## Worked exercise: setting the density of AlGa2Sb2As (P3m1) through the biaxial strain in the (0001) plane

Using SevenNet-l3i5 in SevenNet, we searched for the biaxial strain in the (0001) plane at which the density of AlGa2Sb2As (P3m1) equalled 4.791 g/cm³ within 0.005 g/cm³. Only 0, +0.5, +1 and +1.5 % were open to calculation, so the answer had to be chosen from among these values.

The search started with a run at +1.5 %, which gave 4.724 g/cm³. The result so far was too low. Since stretching a crystal usually lowers its density, the next run used +0.5 %, which gave 4.788 g/cm³. The value was within the tolerance of the target, which ended the search.